**Which strain along [010] under uniaxial stress brings FeCoNiPt (Pmmm) to the target transverse strain?**

Here we search for the strain along [010] under uniaxial stress at which the transverse strain of FeCoNiPt (Pmmm) equals −0.53 % to within 0.06 %, using PBEsol in VASP 6.6.1. Calculations are only available at the following settings: -1.5, -0.75, +0.75 and +1.5 %.

We start at +0.75 %, which gives −0.28 %. The value so far is too high. Since a crystal that is stretched in one direction usually shrinks across it, the next setting to try is +1.5 %, which gave −0.54 %. That is inside the tolerance for a target of −0.53 %, so we stop after two runs. For reference, interpolation between the runs gives about +1.471 % for exactly −0.53 %.